The task is to find, among 10 crystals of the CdI2 type, a crystal with a Drude plasma energy of 7.92 eV, within 0.20 eV. The Drude plasma energy is computed for one candidate after another, using rev-vdW-DF2 in VASP. The table lists the volume per atom of each candidate. These values come from earlier calculations.

```
candidate  volume per atom (Å³)
CoTe2                     22.43
HfTe2                     29.77
PdS2                      17.14
IrRu2                     13.83
NiTe2                     22.65
PdTe2                     24.70
PdSe2                     19.88
PtTe2                     25.09
IrTe2                     24.62
PtRu2                     14.18
```

Earlier results for crystals of the CdI2 type show a trend. Those with a larger volume per atom mostly have a lower Drude plasma energy. We use this to guide the choice.

A first calculation for HfTe2 yields a Drude plasma energy of 2.39 eV. This is too low. So we choose a crystal with a smaller volume per atom: PtRu2, with 14.18 Å³. It gives 7.96 eV. This lies within the tolerance. The search therefore stops at this crystal.